## Finding a crystal with a chosen formation energy among crystals that contain niobium

Among 16 crystals that contain niobium, we look for a formation energy of -2.645 eV/atom. Anything within 0.100 eV/atom will do. The formation energy comes from PBEsol calculations in the unnamed code, done for one candidate after another.

From earlier calculations, we have the following values of mean nearest-neighbour distance.

```
candidate,structure,mean nearest-neighbour distance (Å)
NbCrMo,Imma,2.644
Nb2InC,P6_3/mmc,2.384
TaNb2CN2,P3m1,2.214
Ta2Nb2CN,P3m1,2.164
TaNbAg2O6,R-3,2.064
Ta2NbC3,P-62c,2.153
NbV3O8,C2/m,1.935
TiNbPC,P4/mmm,2.329
NbRu3Si2,P4/mmm,2.532
NbAlO4,Cmc2_1,1.830
ZrNbMo2,P2/m,2.741
Nb2Al3Pt,P6_3/mmc,2.612
NbMoN2,P-3m1,2.178
NbWMo2,P4/mmm,2.742
TiNb3O8,Cmmm,1.996
Ta2NbC3,C2/m,2.212
```

We can use a trend seen in crystals that contain niobium. Those with a larger mean nearest-neighbour distance mostly have a higher formation energy.

Our first calculation is for TaNb2CN2. It gives -1.000 eV/atom. Too high, so the next pick has a smaller mean nearest-neighbour distance. That is NbAlO4, at 1.830 Å, and it comes out at -2.677 eV/atom. We have found the crystal we were looking for. The search is over.